Searching crystals that contain gallium for a given density

The task is to find, among 11 crystals that contain gallium, one with a density of 5.086 g/cm³, within 0.040 g/cm³. Candidates are calculated one by one with PBE+D3(BJ) in GPAW. The mean atomic mass of each candidate is already known:

```
candidate	mean atomic mass (u)
Ga3BiAs2 (I-4m2)	94.7
Ga3InSe4 (Cm)	80.0
GaInBiCl (P6_3mc)	107.2
Li3GaIn2O6 (C2/m)	34.7
AlGa3Sb4 (P3m1)	90.4
GaInSbAs (Pmm2)	95.3
Ga8Te2Se3S3 (P3m1)	71.6
Ga3In3Te2Se4 (Cm)	93.7
Li2Ga2TeSe3 (P3m1)	64.7
Ga2TeSe (R3m)	86.5
AlGa3SeS3 (P3m1)	51.4
```

Earlier results for crystals that contain gallium show a trend. Those with a higher mean atomic mass mostly have a higher density. This guides the choice.

1. Start with Ga3BiAs2. Result: 6.072 g/cm³.
2. Too high. Next comes a crystal with a lower mean atomic mass, AlGa3SeS3 (51.4 u). Result: 3.798 g/cm³.
3. Draw a straight line through the last two results. The target falls at a mean atomic mass of roughly 75.9 u. Next: Ga3InSe4, with 80.0 u. It gives 5.165 g/cm³.
4. Linear estimate from the last two results: a mean atomic mass of about 78.3 u. The nearest remaining candidate is Ga8Te2Se3S3 (71.6 u). Result: 4.804 g/cm³.

After four runs, no crystal was found. The wanted crystal should have a mean atomic mass from 71.6 u to 80.0 u. This follows from the results and from the rule that guided the search. None of the remaining candidates falls in that window. The nearest value came from Ga3InSe4: 5.165 g/cm³.